## Search for the biaxial strain in the (10-10) plane that gives Al3SbAs2 (P3m1) a target minimum direct gap

At which biaxial strain in the (10-10) plane does Al3SbAs2 (P3m1) have a minimum direct gap of 0.442 eV? A deviation of up to 0.010 eV is accepted. The search uses PBEsol calculations run in the unnamed plane-wave code. Runs are possible only at the following settings: 0, +0.5, +1 and +1.5 %.

The first setting is +1 %. It yields 0.525 eV.

The result lies above the target. The direction of change is not yet known. A second run follows at +1.5 %. It gives 0.448 eV. This lies within the tolerance. The search ends after two runs.